The aim is to find, among 13 crystals that contain gallium, one with a band gap of 1.884 eV to within 0.100 eV. Each candidate is calculated in turn with r2SCAN+rVV10 in VASP. Structures used here come from earlier relaxations with PBEsol. The following table gives the known mean atomic mass for all candidates.

```
candidate           mean atomic mass (u)
AlGa2N3 (P6_3mc)                   34.74
KNaGa2O4 (P-1)                     33.19
GaFe3 (Fm-3m)                      59.31
Ga2AsN (P3m1)                      57.09
AlGaIn2Sb4 (I-4)                  101.67
Al6GaBN8 (F-43m)                   22.16
Sc2AlGa3P5N (P31m)                 41.24
GaAlP2 (Cm)                        39.66
YScGaAu (P-43m)                   100.14
GaIn2As3 (Imm2)                    87.35
GaInAs2 (P-4m2)                    83.60
LuAl2GaO6 (Cm)                     39.47
ScAlGaInO6 (R3)                    35.25
```

In earlier results for crystals that contain gallium, the mean atomic mass and the band gap mostly moved in opposite directions, with a higher mean atomic mass matching a smaller band gap. This informs which candidate comes next.

The first result, for LuAl2GaO6, is 3.946 eV. Since the value is above the target, we turn to GaInAs2, with a higher mean atomic mass of 83.60 u. It returns 0.310 eV. Linear estimate from the last two results: a mean atomic mass of about 64.50 u. The nearest remaining candidate, GaFe3 at 59.31 u, gives 0.000 eV. Against the rule of thumb, GaFe3 took the value further from the target. The mean atomic mass alone does not decide the outcome, and we go on. To raise the value, the next candidate has a lower mean atomic mass. This is GaAlP2 at 39.66 u, giving 1.848 eV. With this, the crystal that was looked for is found.